The question is which share of Se replaced by O gives Sn3Se4S2 (single layer) a lattice parameter a of 6.61 Å, with a tolerance of 0.04 Å. Runs with PET-OMat-S in UPET 0.3.1 settle it. We can run the calculation only at 0, 25, 50, 75 and 100 %.

The search opens with a run at 50 %. It yields 6.20 Å. Too low a value and only one run leave the direction open. A second calculation at 25 % returns 6.41 Å. A linear estimate from the last two runs places the target near 1 %. We run at 0 %, the closest available setting, and obtain 6.60 Å. The value falls within the tolerance, which concludes the search.